We want the strain along [001] under uniaxial stress that brings the density of Ti2SnPb3O9 (Cm) to 8.516 g/cm³, give or take 0.010 g/cm³. Calculations with PBEsol, run in VASP, are used to find it. Only -4.5, -3, -1.5 and 0 % are on offer as run settings.

Starting at 0 %, the result is 8.451 g/cm³. Because stretching a crystal usually lowers its density, and the current value is too low, −3 % is the setting to try next. It gives 8.583 g/cm³. The last two runs, joined by a straight line, point to roughly −1.5 %. Running at −1.5 %, the nearest available, gives 8.518 g/cm³. With 8.518 g/cm³ at −1.5 %, the target of 8.516 g/cm³ is met, and the search ends after three runs.